Which of 16 crystals of four elements has a formation energy of −0.431 eV/atom within 0.100 eV/atom is determined by r2SCAN calculations in VASP 6.6.1, one candidate at a time. The mean nearest-neighbour distance of each candidate is known from earlier calculations:

```
candidate            mean nearest-neighbour distance (Å)
Al2InBN4 (P3m1)                                    1.788
Sr2MgWO6 (P4/mcc)                                  2.069
Al4Ga2Sb5As (Cm)                                   2.599
Mg3Zn2CdO6 (Cm)                                    1.982
MgHg3Se2S2 (R3m)                                   2.580
Sr2CrSnO6 (Fm-3m)                                  2.103
Sr2ZrTiO6 (Pmm2)                                   2.095
YAl2InN4 (P2/m)                                    2.142
ZnCd2Br4F2 (P4/mmm)                                2.351
LuYCl5F (I4mm)                                     2.422
Zr3WSi5Ge3 (P2)                                    2.633
NaHf2FeO6 (Amm2)                                   2.011
In4TeSe2S (Cm)                                     2.768
TaNbVC3 (C2/m)                                     2.141
Ti2TaNbN4 (R3m)                                    2.143
CoPb2TeO6 (Fm-3m)                                  2.112
```

Earlier results for crystals of four elements show that those with a larger mean nearest-neighbour distance mostly have a higher formation energy, which guides the choice. First, ZnCd2Br4F2 is calculated: −1.450 eV/atom. Too low, so we move to a larger mean nearest-neighbour distance: Zr3WSi5Ge3, with 2.633 Å, gives −0.371 eV/atom. This is within tolerance of the target, −0.431 eV/atom, so this crystal is the one sought. The search took two runs.